Which of these 13 films with (110) faces reaches an ionisation energy of 4.24 eV, within 0.10 eV? We find out by running PBE in Quantum ESPRESSO 7.5 on one candidate after another. We start from known values. Earlier calculations give the following band gaps:

| candidate | crystal structure | film | band gap (eV) |
|---|---|---|---|
| Lu2Si2O7(110) | C2/m | 10.6 Å | 4.222 |
| Sn(110) | diamond | 7.0 Å, H-capped | 0.692 |
| CsRbClF(110) | P4mm | 6.3 Å | 4.635 |
| SrTe(110) | rock salt | 4.8 Å | 2.267 |
| VCrO4(110) | Cmcm | 4.6 Å | 0.520 |
| SnC(110) | zinc blende | 10.8 Å, H-capped | 1.546 |
| RbNaTiF6(110) | F-43m | 9.0 Å | 4.250 |
| LiZnN(110) | half-Heusler | 8.7 Å | 0.559 |
| Sc2Si2O7(110) | C2/m | 15.4 Å | 3.979 |
| Li2O(110) | antifluorite | 11.5 Å | 3.412 |
| SnPbTe2(110) | P4/mmm | 9.7 Å | 0.345 |
| AlCuS2(110) | I-42d | 7.5 Å | 1.790 |
| CsI(110) | CsCl type | 16.5 Å | 3.346 |

The choice is guided by earlier results for films with (110) faces, in which those with a larger band gap mostly have a higher ionisation energy.

1. The first candidate, Lu2Si2O7(110), comes out at 6.64 eV.
2. That is too high, so next we take a crystal with a smaller band gap: AlCuS2(110), whose band gap is 1.790 eV. It gives 5.52 eV.
3. Above the target, so we choose SnPbTe2(110), whose band gap of 0.345 eV is smaller, and obtain 4.19 eV.

This is the crystal we were looking for, found after three runs.